## GaIn3 (I4/mmm) and the share of In replaced by Mg needed for a target volume per atom

To find where the volume per atom of GaIn3 (I4/mmm) comes to 20.740 Å³, within 0.080 Å³, we vary the share of In replaced by Mg and calculate each setting with PBEsol in VASP 6.6.1. Each candidate setting must come from this list: 0, 33.3, 66.7, 83.3 and 100 %.

The search opens at 83.3 % with a result of 20.513 Å³.

Too low. To find the direction, we add a run at 66.7 % and obtain 20.707 Å³.

The value falls inside the tolerance around the target, which ends the search after two runs.